Search for a prescribed lattice parameter a among crystals with the fluorite structure that contain oxygen

Among 12 crystals with the fluorite structure that contain oxygen, we seek one with a lattice parameter a of 5.1738 Å ± 0.0300 Å, computing candidates in turn with PBE using VASP. Each candidate's mean atomic mass is available beforehand:

<table>
<tr><th>candidate</th><th>mean atomic mass (u)</th></tr>
<tr><td>CrO2</td><td>28</td></tr>
<tr><td>LiO2</td><td>13</td></tr>
<tr><td>CdO2</td><td>48</td></tr>
<tr><td>SiO2</td><td>20</td></tr>
<tr><td>TiO2</td><td>27</td></tr>
<tr><td>SnO2</td><td>50</td></tr>
<tr><td>PbO2</td><td>80</td></tr>
<tr><td>CuO2</td><td>32</td></tr>
<tr><td>RhO2</td><td>45</td></tr>
<tr><td>TeO2</td><td>53</td></tr>
<tr><td>AgO2</td><td>47</td></tr>
<tr><td>ZrO2</td><td>41</td></tr>
</table>

Earlier results for crystals with the fluorite structure that contain oxygen show that a higher mean atomic mass mostly goes with a larger lattice parameter a, which guides the choice.

We start with SiO2, whose lattice parameter a comes out as 4.5813 Å. Too low. A higher mean atomic mass is needed, so TeO2 (mean atomic mass 53 u) is calculated, giving 5.3742 Å. A straight line through the last two results puts the target at a mean atomic mass of about 45 u. Of the remaining candidates, RhO2 (45 u) comes nearest and gives 4.9114 Å. From a straight line through the last two points, the target lies at a mean atomic mass near 50 u. We calculate SnO2 (50 u) and obtain 5.1492 Å. This crystal meets the target of 5.1738 Å, ending the search after four runs.